Which strain along [0001] under uniaxial stress gives ZrTi2N3 (P-3m1) a transverse strain of -0.197 %, within 0.040 %? Runs with PBE in VASP 6.6.1 are used to find it. Runs are available only at -1.5, -0.75, +0.75 and +1.5 %.

The first run, at +1.5 %, gives -0.437 %.
The last result was too low. The next setting was chosen on the side indicated by a known effect. That effect is that a crystal that is stretched in one direction usually shrinks across it. With +0.75 %, the value is -0.221 %.
This value lies close enough to the target of -0.197 %. The search is complete.